Our question is this: which strain along [0001] under uniaxial stress brings the minimum direct gap of ScInN2 (R-3m) to 2.318 eV, to within 0.006 eV? To find out, we run calculations with PBE in Quantum ESPRESSO 7.5. We can only run the calculations at the following settings: -0.75, 0, +0.75 and +1.5 %. Values in between are not available.

Our first run is at +0.75 %. It gives 2.236 eV.

That is too low, and one run alone does not tell us which way to go, so we make a second run at -0.75 %. It gives 2.321 eV.

Good, that lies within the tolerance of the target value. The search ends here.